## Searching crystals that contain tantalum for a wanted shear modulus

To find which of 9 crystals that contain tantalum has a shear modulus of 23.04 GPa within 4.00 GPa, we run optB88-vdW calculations in SIESTA 5.4.2, one candidate at a time. Each candidate's mean nearest-neighbour distance has been calculated before, and the values are gathered here.

```
candidate,mean nearest-neighbour distance (Å)
TaTe4 (P4/mcc),2.934
TaNbAs2 (Imm2),2.642
CaTaO3 (cubic perovskite),2.171
TaBiBr8 (P2/m),2.602
TiTaN2 (Imm2),2.195
BaTaO3 (cubic perovskite),2.228
SrTaO3 (cubic perovskite),2.193
KTaO3 (cubic perovskite),2.174
TaPtSe4 (P-3m1),2.597
```

For crystals that contain tantalum, a larger mean nearest-neighbour distance has mostly gone along with a lower shear modulus in earlier results. That trend guides which candidate to try. We begin with TaNbAs2, whose shear modulus comes out as 88.46 GPa. That is too high, so we turn to a crystal with a larger mean nearest-neighbour distance: TaTe4, whose mean nearest-neighbour distance is 2.934 Å. It gives 23.03 GPa. This is the crystal we were looking for, so the search stops here.